## Biaxial strain in the (001) plane needed to reach a target in-plane stress in YN (rock salt)

At which biaxial strain in the (001) plane does the in-plane stress of YN (rock salt) reach -6.523 GPa, within 0.600 GPa? This is answered here by calculations with SCAN in VASP 6.6.1. The runs were limited to -1.6, -0.8, +0.8 and +1.6 %, and any answer has to be chosen from among these settings.

Run one is made at +0.8 %. It gives 2.916 GPa. Because more stretching needs more tensile stress, a result that is too high tells us which side to search on. The next run uses -0.8 % and gives -3.227 GPa. The last two results, joined by a straight line, reach the target at about -1.66 %. Taking the nearest available setting, -1.6 %, gives -6.808 GPa. That result is close enough to the target of -6.523 GPa, and no further runs are needed.

The table below lists every run described above, in the order in which it was carried out.

| strain (%) | in-plane stress (GPa) |
|---|---|
| 0.8 | 2.916 |
| -0.8 | -3.227 |
| -1.6 | -6.808 |